The biaxial strain in the (11-20) plane required for a set density in Al3SbAs2 (P3m1)

Which biaxial strain in the (11-20) plane gives Al3SbAs2 (P3m1) a density of 3.957 g/cm³, to within 0.010 g/cm³? Calculations with PBE+D3 in GPAW are used to find out. Consider only -4.5, -3, -1.5 and 0 %, since runs at any other setting are not possible here.

The run at 0 % returns 3.870 g/cm³. With the value too low, the next setting is chosen on the side indicated by the fact that stretching a crystal usually lowers its density. This is −1.5 %, and the result is 3.950 g/cm³. The result is within the tolerance of the target value, so no further run is needed. The search took two runs.